### Finding the pressure that gives LaYO3 (P3m1) a desired density

The question addressed here is at which pressure the density of LaYO3 (P3m1) reaches 6.285 g/cm³, within 0.010 g/cm³, and it is answered by PBEsol calculations in Quantum ESPRESSO. Calculations are available only at 0, 1.5, 3 and 6 GPa, so the answer can be given only in terms of these settings.

A first calculation at 0 GPa gives a value of 6.246 g/cm³. The present value is too low. Given that pressure raises the density, the appropriate step is towards 3 GPa, and the run at that setting returned 6.389 g/cm³. Drawing a straight line through the two most recent runs places the target at roughly 0.8 GPa, so the next run is made at the nearest available setting, 1.5 GPa, and gives 6.319 g/cm³. At this point the search stops without success. The results for 0 GPa and 1.5 GPa enclose the target of 6.285 g/cm³, yet these neighbouring settings both miss the tolerance. Of the two, 1.5 GPa comes closest with 6.319 g/cm³, and a linear estimate between them puts the target at approximately 0.8 GPa.

The complete sequence of runs set out above is given in the table below, from the first calculation to the last.

\begin{tabular}{lr}
\hline
pressure (GPa) & density (g/cm³) \\
\hline
0 & 6.246 \\
3 & 6.389 \\
1.5 & 6.319 \\
\hline
\end{tabular}